The aim is to find, among 15 crystals of space group P4/mmm, one with a formation energy of -1.11 eV/atom, within 0.09 eV/atom. Candidates are calculated one by one with SevenNet-l3i5 in SevenNet. Candidates and their mean nearest-neighbour distance, from prior calculations:

| candidate | mean nearest-neighbour distance (Å) |
|---|---|
| Ba3HfTi2O9 | 2.19 |
| Fe8Co7Pt | 2.41 |
| VMoN2 | 2.11 |
| CdCuO2 | 2.07 |
| NaCuF2 | 2.28 |
| Fe3Co2Ni | 2.45 |
| Al4CoCu2Rh | 2.54 |
| AlCu2Rh | 2.55 |
| TaSiGe | 2.72 |
| TiAl5CoMo | 2.66 |
| CsLiTa2O6 | 2.19 |
| TiCuRu2 | 2.63 |
| HfV3N4 | 2.06 |
| ScTaGe2O6 | 2.11 |
| NbAlCo2 | 2.52 |

Among crystals of space group P4/mmm, a larger mean nearest-neighbour distance mostly goes with a higher formation energy, according to earlier results. The search uses this. The search starts with CdCuO2, which gives -0.69 eV/atom. The result exceeds the target. Next is a crystal with a smaller mean nearest-neighbour distance, HfV3N4 (2.06 Å), which gives -1.16 eV/atom. The target of -1.11 eV/atom is met by HfV3N4, at -1.16 eV/atom, after two runs.